Identifying, among crystals that contain gadolinium, a crystal of given volume per atom

The aim is to identify, among 11 crystals that contain gadolinium, a crystal whose volume per atom is 19.3 Å³ within 0.6 Å³. Candidates are calculated sequentially with PBE+U, using VASP. The following table lists the mean atomic mass, already known, for each candidate.

| candidate | structure | mean atomic mass (u) |
|---|---|---|
| KGdAsP | P2_12_12_1 | 75.56 |
| Gd2TbPd | Pnma | 144.96 |
| GdCo6Si6 | P6/mmm | 52.26 |
| Gd9W3MoP | P6_3/mmc | 149.55 |
| Gd2Ti6Fe8Ge3 | R-3m | 66.65 |
| Gd2RhAs3 | Pnma | 107.03 |
| Gd3MgNi14 | R3m | 73.21 |
| GdCoSb | Pnma | 112.65 |
| LiGd2SiGe2 | Pnnm | 82.46 |
| Gd2NiB10 | Pbam | 37.02 |
| Gd2Ga12Pd | P4/nbm | 83.84 |

Within crystals that contain gadolinium, earlier results associate a higher mean atomic mass mostly with a larger volume per atom, which guides the choice.

The first calculation, for Gd2Ti6Fe8Ge3, gives 15.2 Å³.

The result is too low. The next candidate therefore has a higher mean atomic mass: Gd2Ga12Pd, at 83.84 u, which gives 19.5 Å³.

This meets the target within the tolerance, and the crystal sought is thus identified.